Calculations with HSE06 in the unnamed code were made for one candidate after another, to find among 8 films with (10-10) faces one with an ionisation energy of 4.621 eV within 0.070 eV. The crystal structures had been relaxed beforehand with r2SCAN.

Before the search, the band gap of each candidate was known from earlier calculations. The values were these.

```
candidate          crystal structure              film  band gap (eV)
In6SbAs2P3(10-10)               P31m            19.5 Å            1.1
CdCN2(10-10)                    R-3m             6.1 Å            1.6
ThNa2F6(10-10)                 P-62m             5.2 Å            8.1
AlP(10-10)                  wurtzite            16.7 Å            2.5
Sc2InN3(10-10)                 P-3m1            11.1 Å            0.8
MoBiF6(10-10)                    R-3             4.9 Å            3.2
Ge(10-10)                   P6_3/mmc  10.4 Å, H-capped            1.4
GaIn5N6(10-10)                  P31m            10.4 Å            1.3
```

The choice of candidates followed earlier results for films with (10-10) faces, in which a larger band gap mostly came with a higher ionisation energy. The first candidate was Sc2InN3(10-10), with an ionisation energy of 4.015 eV. The value lay below the target. Ge(10-10), with a larger band gap of 1.4 eV, was calculated next and gave 4.665 eV. This crystal was the one sought, and no further candidates were examined.